**Finding the strain along [010] under uniaxial stress at which TiVWGe6 (P2) reaches a target volume per atom**

The question: at which strain along [010] under uniaxial stress does the volume per atom of TiVWGe6 (P2) reach 15.651 Å³, within 0.020 Å³? We answer it with PBE calculations in GPAW 26.7.0. The setting is limited to a fixed set. It can take -2.4, -1.2, 0, +1.2 and +2.4 %, and nothing in between.

First run: 0 %. Result: 15.420 Å³. The current result is too low. We know that stretching a crystal usually gives it more volume. So we move to +2.4 %. The result there is 15.654 Å³. Close enough. The search stops after two runs. An exact value of 15.651 Å³ would need about +2.37 %, by interpolation between the runs.